# Strain along [0001] under uniaxial stress and the band gap of AlIn2N3 (P-3m1)

The task is to find the strain along [0001] under uniaxial stress that brings the band gap of AlIn2N3 (P-3m1) to 1.18 eV. A deviation of up to 0.01 eV is accepted. We use WC in FLEUR MaX-R8.1. These calculations start from structures relaxed beforehand with PBEsol. The available settings are -2.4, -1.2, 0, +1.2 and +2.4 %. No others can be used.

We start at +1.2 %. The result is 1.03 eV. This value is too low. With only one run, the direction is open. A second run at -1.2 % gives 1.19 eV. This matches the target within the tolerance, so the search ends after two runs.